The task is to find the biaxial strain in the (110) plane at which HfSi2SnO8 (I-4m2) has a minimum direct gap of 2.149 eV, within 0.020 eV, using LDA calculations in SIESTA 5.4.2. The atoms sit where a prior relaxation with PBE placed them. Runs are possible at 0, +1, +2 and +3 %, and at no other settings.

Starting at 0 %, the calculation gives 2.276 eV. With the first run at a limit of the range and its value too high, the remaining candidates all lie on one side. Trying +1 % next gives 2.156 eV. Close enough: the search is complete.